Which biaxial strain in the (0001) plane gives Ge11C (P3m1) a volume per atom of 22.54 Å³, within 0.04 Å³, is determined here by calculations with PET-OMat-S in UPET. Runs could be performed at -0.8, 0, +0.8 and +1.6 % and at no other settings.

Starting at 0 %, the value obtained is 21.95 Å³.

The value so far was too low. Since stretching a crystal usually gives it more volume, the next run moved to +1.6 %, which gave 22.54 Å³.

That result is within the tolerance, and no further runs were needed.